**Searching crystals of space group P3m1 for a given volume per atom**

Candidates: 11 crystals of space group P3m1. Target volume per atom: 22.2 Å³, within 0.6 Å³. Method: PET-OMAD-S in UPET, one candidate at a time.

Below, each candidate appears with its known mean atomic mass.

```
candidate,mean atomic mass (u)
Si4GeC,32.8
HfTi2SiC4,43.8
Ga3As2P,65.0
Zn4Te3Se,90.4
Ti3Nb3Al2C4,43.7
Si4Ge7Sn5,75.9
Zn3HgTe4,113.4
Cd3HgSe4,106.7
AlCuAg,66.1
AlGa5In2N8,44.8
AlBiAsP,85.5
```

The choice is guided by earlier results for crystals of space group P3m1. There, a higher mean atomic mass usually means a larger volume per atom.

First up: Cd3HgSe4, with a calculated volume per atom of 28.3 Å³. That is too high. The next candidate has a lower mean atomic mass: AlBiAsP, at 85.5 u. It gives 27.4 Å³. The value lies above the target. A candidate with a lower mean atomic mass is needed. Ga3As2P, at 65.0 u, gives 21.8 Å³. This is the crystal sought. The search ends after three runs.